### Searching crystals of space group I-4 for a target formation energy

Our task is to find, among 10 crystals of space group I-4, a crystal with a formation energy of −1.3185 eV/atom, within 0.1000 eV/atom. Each candidate is calculated in turn with PBEsol, using VASP.

Earlier calculations provide the volume per atom for each of the candidates, and we collect these values in the table that follows.

| candidate | volume per atom (Å³) |
|---|---|
| Zr2NbSiO8 | 10.467 |
| InCdSbS4 | 26.260 |
| BNO4 | 8.060 |
| Al5As4P | 22.398 |
| ZnAlInSe4 | 24.922 |
| InTlTe5 | 33.478 |
| Li2CdSiSe4 | 23.889 |
| NaAuRe2O8 | 13.627 |
| SrCaHfTiO6 | 12.236 |
| HfSnTe4 | 36.034 |

Since earlier results for crystals of space group I-4 mostly pair a larger volume per atom with a higher formation energy, we can use the volume per atom to steer the search among these candidates.

Our first choice is InCdSbS4, for which we obtain −0.3271 eV/atom.

As the last result is too high, we pick Al5As4P, whose volume per atom of 22.398 Å³ is smaller, and find −0.4614 eV/atom.

Since the result is too high, NaAuRe2O8 comes next. Its volume per atom of 13.627 Å³ is smaller. The calculation gives −1.3497 eV/atom.

With this result inside the tolerance, we have found the crystal we were looking for.